Finding a crystal with a chosen band gap among crystals of three elements

Which of 11 crystals of three elements has a band gap of 3.624 eV, within 0.100 eV? To answer this, the band gap is calculated for one candidate at a time with LDA in Quantum ESPRESSO. The structures used had previously been relaxed with HSE06+D3. The search is guided by the mean atomic mass, known for all candidates and given below.

| candidate | structure | mean atomic mass (u) |
|---|---|---|
| Cu2GeCl6 | R-3 | 45.8 |
| As2Te2Se | R-3m | 96.8 |
| P2Te2Se | R-3m | 79.2 |
| Zr2SeS3 | P-3m1 | 59.6 |
| Mo2SeS3 | Pm | 61.2 |
| NbInF8 | Amm2 | 36.0 |
| Zr2Se3S | P-3m1 | 75.2 |
| H3CF | P2_1/c | 6.8 |
| AlIn2Se3 | P1 | 82.3 |
| Bi2Te2Se | R-3m | 150.4 |
| NbGaF8 | Cmmm | 31.5 |

For crystals of three elements, previous results indicate that the mean atomic mass and the band gap tend to move in opposite directions, a higher mean atomic mass mostly accompanying a smaller band gap. The next candidate is chosen with this in mind.

Beginning with AlIn2Se3, the result is 0.780 eV. This is too low, so the next candidate has a lower mean atomic mass: NbGaF8, with 31.5 u. It gives 3.601 eV. This crystal matches the target within the tolerance and is the one sought.